# Data for crystals that contain aluminium: locating a given bulk modulus

Which of 11 crystals that contain aluminium has a bulk modulus of 92.47 GPa, within 6.00 GPa? To answer this, the bulk modulus is calculated for one candidate at a time with PBEsol in VASP 6.6.1. The table below gives the formation energy of each candidate, taken from earlier calculations.

```
candidate           formation energy (eV/atom)
Sr2NbAlO6 (Fm-3m)                        −3.15
AlInTe2 (Pnma)                           −0.27
NbAlO4 (Pbcn)                            −2.93
Al2In3As4N (R3m)                         −0.14
Y2ScAlN4 (P-42m)                         −1.46
Al2Ga3Sb4As (Imm2)                       −0.14
Al4SbAs3 (Pmm2)                          −0.34
Al2In2Sb3P (Pmm2)                        −0.13
TaAlNiRu (P4mm)                          −0.45
Al8SbAs7 (Pmm2)                          −0.38
Al5Sb4P (Imm2)                           −0.17
```

In earlier results for crystals that contain aluminium, a lower bulk modulus was mostly found where the formation energy was higher. This relation, limited to crystals that contain aluminium, is used to select candidates.

The first calculation, for TaAlNiRu, yields 210.63 GPa.

The value is too high. A crystal with a higher formation energy is taken next, Al2In2Sb3P (−0.13 eV/atom), and gives 53.24 GPa.

A linear estimate from the last two results places the target at a formation energy of about −0.21 eV/atom. The nearest remaining candidate is Al5Sb4P, at −0.17 eV/atom, which yields 58.35 GPa.

This is too low, so the next candidate has a lower formation energy: Al8SbAs7, with −0.38 eV/atom. It gives 69.32 GPa.

Summary of the unsuccessful search: according to the rule used and the results to date, the required formation energy lies between −0.45 eV/atom and −0.38 eV/atom. No candidate left untried falls in that range. Closest value: 69.32 GPa, obtained for Al8SbAs7.